ZnCd2S3 (C2): biaxial strain in the (001) plane required for a given band gap

Task: find the biaxial strain in the (001) plane at which the band gap of ZnCd2S3 (C2) reaches 1.373 eV, within 0.001 eV. Calculations use PBE in CP2K. The crystal structures were relaxed with PBEsol beforehand. No settings other than -1, 0, +1 and +2 % can be run.

Starting at 0 %, the result is 1.371 eV.

The value falls short of the target. To establish which way to go, a run at -1 % follows. It gives 1.373 eV. The search ends here, since the result is close enough to the target. Total: two runs.